Screening crystals of three elements by bulk modulus

Among 11 crystals of three elements, I search for a bulk modulus of 208.95 GPa within 6.00 GPa, using r2SCAN+rVV10 in the unnamed code for one candidate after another.

Earlier calculations provide the volume per atom for each candidate, as follows.

```
candidate,volume per atom (Å³)
SrTiO3 (cubic perovskite),11.8
HfPt3Se8 (C2/m),23.1
WMoO6 (Pmn2_1),12.3
ZnBe3O4 (I-42m),7.9
Ca4As2O (I4/mmm),22.4
Lu2Zr2O7 (Fd-3m),12.7
SiGeS4 (P-4m2),21.5
CdSO4 (Pmn2_1),12.0
PtSnS4 (P-3m1),21.0
SnPbTe2 (P4/mmm),33.0
Sb2Te2S (R3m),29.5
```

Earlier results for crystals of three elements show that those with a larger volume per atom mostly have a lower bulk modulus. I used this to choose among the candidates.

For SiGeS4, the first candidate, I get 35.84 GPa. That is too low, so I take a crystal with a smaller volume per atom next: ZnBe3O4, with 7.9 Å³. It gives 204.92 GPa. This is the crystal I was looking for.